### Target minimum direct gap of PtSnS4 (P3m1): scan over biaxial strain in the (0001) plane

The question was at which biaxial strain in the (0001) plane the minimum direct gap of PtSnS4 (P3m1) would come to 1.50 eV, with a tolerance of 0.01 eV. Calculations with PBE+D3(BJ) in the unnamed code were used to answer it. Runs could be carried out only at -0.8, 0, +0.8 and +1.6 %.

We started at 0 %, which gave 1.46 eV. This came out too low, but one run alone did not show the direction, so a second run followed at -0.8 %, giving 1.50 eV. The value fell within the tolerance around the target of 1.50 eV, which ended the search.